This example searches among 8 crystals that contain gallium. The goal is a Fermi velocity of 6.050 ×10⁵ m/s, within 0.200 ×10⁵ m/s. Each run calculates one candidate with r2SCAN in the unnamed code. All structures were first relaxed. This was done with PBEsol. For every candidate we already know the mean atomic mass. The table gives it.

| candidate | structure | mean atomic mass (u) |
|---|---|---|
| Mn3Ga | Fm-3m | 58.6 |
| SrZnGaPt | R3m | 104.5 |
| BaZnGaPt | R3m | 116.9 |
| GaCuO2 | P3m1 | 41.3 |
| YGa2 | P6/mmm | 76.1 |
| MnGaNi2 | I4/mmm | 60.5 |
| MnGaCo2 | Heusler | 60.6 |
| CaZnGaPt | R3m | 92.6 |

For crystals that contain gallium, earlier results link the two properties: a higher mean atomic mass mostly comes with a higher Fermi velocity. This tells us which candidate to try.

For MnGaCo2, the first candidate, we get 2.297 ×10⁵ m/s.

Too low. We move to a higher mean atomic mass and choose SrZnGaPt (104.5 u). This gives 6.532 ×10⁵ m/s.

The last two results define a straight line. On it, the target falls at a mean atomic mass of about 99.5 u. CaZnGaPt comes closest, with 92.6 u, and gives 6.232 ×10⁵ m/s.

The search ends here, since this crystal is the one we looked for.